We look for the strain along [11-20] under uniaxial stress at which the Fermi velocity of HfTeS (P3m1) equals 3.813 ×10⁵ m/s, allowing a tolerance of 0.030 ×10⁵ m/s. The answer comes from calculations with AM05 in SIESTA 5.4.2. All structures were first relaxed with PBE+D3(BJ). Only then were the listed properties calculated, with a different method. Keep in mind that runs exist only for -2, -1, 0, +1 and +2 %, so the answer must be one of these settings.

At -2 %, the starting point, the result is 4.271 ×10⁵ m/s. The search began at one boundary of the settings, where the value proved too high. Moving to the only side left, it tries 0 % and finds 3.945 ×10⁵ m/s. From the last two runs, a linear estimate places the target at roughly +0.8 %. The next run is at +1 %, the closest available setting, and yields 3.833 ×10⁵ m/s. This meets the target within the tolerance, and the search stops after three runs.